We look for a crystal among 17 crystals that contain cobalt with a quasiparticle mass enhancement of 1.21. A deviation of up to 0.04 is accepted. Each candidate is calculated separately with w2dynamics 1.1.5 on the bands of Quantum ESPRESSO 7.5 at the PBEsol+DMFT level. Structure relaxation was done separately, with r2SCAN. DMFT describes the paramagnet at 600 K.

Earlier calculations give the maximum instantaneous d-shell moment of each candidate. The table below lists them.

\begin{tabular}{lrr}
\hline
candidate & structure & max. instantaneous moment of a d shell (μB) \\
\hline
Co2B & antifluorite & 1.475 \\
TiAl5Co & P4/mmm & 1.657 \\
AlCoGe & P4\_2/mmc & 1.308 \\
CoCu & CsCl type & 1.703 \\
ZrCo2Si2 & I4/mmm & 1.353 \\
Al4GaCo5 & P4/mmm & 1.342 \\
Ga2CoIr & P4/mmm & 1.410 \\
CoNi2Pt12 & I4/m & 1.933 \\
HfAlCo2 & P4/mmm & 1.414 \\
Co3InN & Pm-3m & 1.497 \\
In2Co & P4/mmm & 1.402 \\
ZnCd2Co6Si3 & Cmmm & 1.325 \\
CoSi & CsCl type & 1.315 \\
Al5Co2NiIr2 & P2/m & 1.341 \\
VCo & CsCl type & 1.988 \\
LiCoIrSi & F-43m & 1.347 \\
CoN & zinc blende & 1.641 \\
\hline
\end{tabular}

Earlier results for crystals that contain cobalt show a trend. Those with a larger maximum instantaneous d-shell moment mostly have a larger quasiparticle mass enhancement. We use this to guide the choice. The first candidate is CoCu. Its quasiparticle mass enhancement comes out as 3.44. This is too high. So we pick a crystal with a smaller maximum instantaneous d-shell moment: CoSi, at 1.315 μB. It gives 1.45. Since the value is too high, we look for a smaller maximum instantaneous d-shell moment. AlCoGe has 1.308 μB. It gives 1.22. This crystal matches the target within the tolerance. The search is done.